## Search over strain along [11-20] under uniaxial stress for a set density in Cs2CrAgCl6 (P-3m1)

Runs with PET-OMat-S in UPET are used to pin down the strain along [11-20] under uniaxial stress at which the density of Cs2CrAgCl6 (P-3m1) equals 3.41 g/cm³, to within 0.01 g/cm³. The set-up allows -2, -1, 0, +1 and +2 % only, so any answer has to come from one of these.

We begin at 0 %, which gives 3.39 g/cm³. Current result too low. Physically, stretching a crystal usually lowers its density. That points towards -2 %, which returns 3.43 g/cm³.

A straight line through the last two runs reaches the target at about -1.0 %. The nearest setting available is -1 %, which gives 3.41 g/cm³. This meets the target of 3.41 g/cm³ to within the tolerance, and the search ends.